We look for the share of N replaced by O that brings the density of states near the Fermi level of La4B2N5 (C2/m) to 0.337 states/eV per atom, with a tolerance of 0.009 states/eV per atom. Each run uses PBEsol in SIESTA. For this task, you pick your runs from 0, 40, 60, 80 and 100 % and from nothing else.

Run one uses 0 % and returns 0.138 states/eV per atom. The first value is too low, and the setting behind it already lies at the edge of the range. The remaining candidates all lie on one side, and 60 % comes next. It yields 0.319 states/eV per atom. The direction is right and the step too small. A run at 100 %, further on, gives 0.375 states/eV per atom. Drawing a straight line through the last two results puts the target near 73 %. The run at 80 %, the nearest setting, gives 0.342 states/eV per atom. The value is within the tolerance, and the search ends after four runs.